Target density for Hf2VCN2 (Imm2): search over the biaxial strain in the (010) plane

For Hf2VCN2 (Imm2), the biaxial strain in the (010) plane is to be found at which the density comes to 12.41 g/cm³, with a tolerance of 0.04 g/cm³. The runs are done with PET-OMAD-S in UPET 0.3.1. Only the settings -4.5, -3, -1.5 and 0 % can be used for the runs.

The search is started at 0 %, where 11.58 g/cm³ results.

It is known that stretching a crystal usually lowers its density. With the current value too low, the search was therefore moved to −1.5 %, which gave 11.84 g/cm³.

The linear estimate from the last two runs is about −4.8 %. At −4.5 %, the closest setting available, 12.43 g/cm³ is obtained.

This result is accepted, as it falls within the tolerance of the target. The search required three runs.